The question is which of 16 films that contain thorium has an ionisation energy of 4.265 eV. A tolerance of 0.100 eV is allowed. Each candidate is calculated one at a time with PBEsol in the unnamed plane-wave code.

From earlier calculations we have the following band gaps.

| candidate | crystal structure | film | band gap (eV) |
|---|---|---|---|
| ThSeO(100) | P4/nmm | 4.0 Å | 2.758 |
| ThSbTe(100) | P4/nmm | 8.8 Å | 0.284 |
| ThHfAg2P2O2(100) | – | 8 Å, Hf at the surface | 0.237 |
| Th5Si5Se4O16(110) | – | 13 Å, Se at the surface | 1.573 |
| Th2CeO6(001) | Immm | 5.8 Å | 1.577 |
| ThGeO4(100) | I4_1/amd | 10.9 Å | 3.636 |
| ThCl4(110) | I4_1/amd | 9.0 Å | 3.740 |
| ThHfSi2O8(100) | I-4m2 | 3.4 Å | 3.722 |
| ThAgPO(100) | P4/nmm | 4.0 Å | 0.161 |
| ThTi2O6(010) | C2/m | 5.7 Å | 2.911 |
| ThBaTe4(110) | C2/m | 11.4 Å | 1.162 |
| ThSiO4(110) | I4_1/amd | 7.6 Å | 4.115 |
| ThNa2F6(10-10) | P-62m | 5.2 Å | 6.281 |
| ThS2(001) | Pnma | 8.6 Å | 2.837 |
| ThSO(100) | P4/nmm | 5.9 Å | 2.390 |
| Th5Si5S4O16(110) | – | 13 Å, S at the surface | 2.083 |

Earlier results for films that contain thorium show a pattern. Those with a larger band gap mostly have a higher ionisation energy. This guides the choice.

We start with Th5Si5S4O16(110). The result is 5.951 eV.

The result lies above the target. So we move to a smaller band gap. ThAgPO(100), with 0.161 eV, gives 4.024 eV.

Draw a straight line through the last two points. It meets the target near a band gap of 0.401 eV. ThSbTe(100) is closest, at 0.284 eV, and yields 4.232 eV.

This crystal is the one we were looking for. The search ends.